The question here is at which biaxial strain in the (0001) plane the mean nearest-neighbour distance of SiGe2Sn (P3m1) reaches 2.4903 Å, within 0.0010 Å. It is answered with GFN1-xTB calculations in tblite. For this question the available runs cover -2, -1, 0, +1 and +2 % only.

The first run, at -1 %, gives 2.4978 Å. So far the result is too high. It is known that stretching a crystal usually moves its atoms apart, so -2 % is the natural next step, and it gives 2.4907 Å. With this the result falls inside the tolerance, so no further runs are needed.